Which of 9 mercury-doped crystals has a change in volume per atom of -0.498 %, within 0.100 %? The change in volume per atom is calculated with r2SCAN+rVV10 in the unnamed plane-wave code, one candidate at a time.

Earlier calculations give the distance to the site's neighbours of each candidate, listed below.

\begin{tabular}{lrrr}
\hline
candidate & crystal structure & defect & mean distance to neighbours (Å) \\
\hline
ZnS & P6\_3mc & Hg-doped, cell of 32 atoms & 2.4989 \\
InS & Pnnm & Hg-doped, cell of 32 atoms & 2.6980 \\
Ga2Te5 & I4/m & Hg-doped, cell of 56 atoms & 2.8239 \\
GeBi2Te4 & R-3m & Hg-doped, cell of 28 atoms & 3.3394 \\
AlGa2In3N6 & Cm & Hg-doped, cell of 36 atoms & 2.2481 \\
ZnCu2SiTe4 & I-42m & Hg-doped, cell of 32 atoms & 2.8011 \\
ZnAg2SiO4 & Pc & Hg-doped, cell of 32 atoms & 2.2311 \\
In2Si2O7 & C2/m & Hg-doped, cell of 33 atoms & 2.3112 \\
GaCuS2 & I-42d & Hg-doped, cell of 32 atoms & 2.5850 \\
\hline
\end{tabular}

For mercury-doped crystals, earlier results indicate that the change in volume per atom is mostly smaller where the distance to the site's neighbours is larger. The choice of candidates follows this trend.

The first candidate is Hg-doped ZnCu2SiTe4, with a change in volume per atom of 1.311 %. Too high. Next is Hg-doped GeBi2Te4, whose distance to the site's neighbours is larger at 3.3394 Å. Result: -1.205 %. Below target, so the search moves to Hg-doped Ga2Te5, with a smaller distance to the site's neighbours (2.8239 Å), and obtains -0.153 %. With three runs completed, the results and the guiding rule narrow the distance to the site's neighbours of the wanted crystal to the range from 2.8239 Å to 3.3394 Å. The candidate list contains no untried crystal in this range, so the search ends here. The nearest result was -0.153 %, for Hg-doped Ga2Te5.